Screening crystals of space group I-42m that contain selenium by formation energy

Calculations with SevenNet-0 in SevenNet are used, one candidate at a time, to find which of 11 crystals of space group I-42m that contain selenium reaches a formation energy of -0.6108 eV/atom, allowing 0.0300 eV/atom.

For each candidate the volume per atom is already known from earlier calculations, and these values are collected in the following table.

| candidate | volume per atom (Å³) |
|---|---|
| Cu2HgSnSe4 | 25.527 |
| BaZrAl2Se6 | 23.867 |
| ZnCu2PbSe4 | 24.805 |
| ZrZnCu2Se4 | 23.906 |
| TiZnCu2Se4 | 22.730 |
| Ag2HgGeSe4 | 27.719 |
| ZrHf2TiSe8 | 23.288 |
| ZrAl2PbSe6 | 22.938 |
| Zr3HfSe8 | 23.776 |
| Zn2InAgSe4 | 26.279 |
| CaZrAl2Se6 | 22.485 |

The choice is guided by earlier results for crystals of space group I-42m that contain selenium, in which the volume per atom and the formation energy mostly rise together.

Starting with BaZrAl2Se6, the calculation gives -1.0149 eV/atom. The value is too low, which points to a larger volume per atom. The next choice, Cu2HgSnSe4 at 25.527 Å³, yields -0.2877 eV/atom. The last two results, taken on a straight line, point to a volume per atom of about 24.789 Å³, so ZnCu2PbSe4 is chosen, whose volume per atom of 24.805 Å³ is closest among those left. It gives -0.3354 eV/atom. Since the result lies above the target, the next candidate should have a smaller volume per atom. The crystal ZrZnCu2Se4, with 23.906 Å³, gives -0.6202 eV/atom. The result lies within the allowed deviation from the target, and this crystal ends the search.